Setting the effective electron mass of BaSn2PbO6 (I-42m) by adjusting the biaxial strain in the (001) plane

Using CP2K at the PBE level, I search for the biaxial strain in the (001) plane that brings the effective electron mass of BaSn2PbO6 (I-42m) to 0.54 mₑ, with a tolerance of 0.01 mₑ. Calculations were feasible at -3, -1.5, 0, +1.5 and +3 % and at no other setting.

I begin at 0 %, where I find 0.59 mₑ. The value so far exceeds the target. To find the right direction, I make a second run at +3 % and find 0.71 mₑ. Drawing a straight line through the two most recent results, I place the target at about -1.2 %. The calculation at -1.5 %, the closest setting available, yields 0.56 mₑ. The last step went in the right direction but not far enough, so I continue to -3 %. This gives 0.54 mₑ. The result agrees with 0.54 mₑ within the tolerance, which concluded the search. In total I made four runs.